This memo tracks a search over 12 films that contain cadmium. Target surface energy: 1.007 J/m², within 0.020 J/m². Runs use Stillinger-Weber in LAMMPS, one crystal at a time. The table lists the mean nearest-neighbour distance for each candidate, from earlier calculations.

| candidate | crystal structure | film | mean nearest-neighbour distance (Å) |
|---|---|---|---|
| Cd5SeS4(11-20) | R3m | 8.5 Å | 2.53 |
| ZnCdHg4Se6(010) | Cm | 6.4 Å | 2.56 |
| Cd2SeS(11-20) | R3m | 8.6 Å | 2.55 |
| Cd6TeS5(100) | C2 | 12.6 Å | 2.55 |
| Cd5HgS6(010) | Cm | 12.6 Å | 2.53 |
| Zn2Cd3Se3S2(010) | Cm | 8.3 Å | 2.45 |
| ZnCd2Hg3Te3S3(010) | Cm | 6.5 Å | 2.53 |
| CdZnS2(11-20) | R3m | 11.8 Å | 2.39 |
| ZnCd2S3(100) | C2 | 12.0 Å | 2.42 |
| Cd4HgS5(11-20) | R3m | 8.4 Å | 2.53 |
| Cd3Te2Se(010) | Imm2 | 20.6 Å | 2.69 |
| Cd2HgSe2S(100) | Imm2 | 8.5 Å | 2.58 |

Earlier results for films that contain cadmium show that a larger mean nearest-neighbour distance mostly goes with a lower surface energy. This guides the choice.

Run 1 is ZnCd2Hg3Te3S3(010). The surface energy comes out at 0.595 J/m². Too low, so we look for a smaller mean nearest-neighbour distance. CdZnS2(11-20) has 2.39 Å. It gives 1.007 J/m². This is the crystal that was looked for. The search ends after two runs.